Target volume per atom for Zr3Ru2WSi3 (Amm2): search over biaxial strain in the (100) plane

The biaxial strain in the (100) plane is sought at which Zr3Ru2WSi3 (Amm2) has a volume per atom of 16.337 Å³, to within 0.009 Å³. The volume per atom is calculated with MACE-MPA-0 using MACE 0.3.16. Runs can be performed at 0, +0.5, +1 and +1.5 %, and at no other setting.

A first calculation at 0 % gives 16.274 Å³. It is known that stretching a crystal usually gives it more volume. As the value was too low, the search moved to +1 %, and the result was 16.397 Å³.

A straight line through the last two runs reaches the target at about +0.51 %. The nearest available setting is +0.5 %, which gives 16.333 Å³. The deviation from the target is within the tolerance. The search therefore ends.

The table below lists all runs described above, in the order in which they were made.

| strain (%) | volume per atom (Å³) |
|---|---|
| 0 | 16.274 |
| 1 | 16.397 |
| 0.5 | 16.333 |